Which pressure brings the change in volume per atom of Se (C2/m) to −10.780 % within 0.600 %? Runs with rVV10 in VASP answer this. Calculations exist for 1, 2, 3 and 4 GPa and for no other settings.

First run: 2 GPa, giving −9.182 %. That is too high. We need a second point to see the trend and choose 1 GPa. The result is −5.462 %. This step moved away from the target. A run at 3 GPa, on the opposite side, gives −12.400 %. No setting meets the target. 2 GPa and 3 GPa are neighbours, and the target of −10.780 % lies between their results. Neither is within the tolerance. The closest is 2 GPa, with −9.182 %. A straight line between the two reaches −10.780 % at about 2.5 GPa.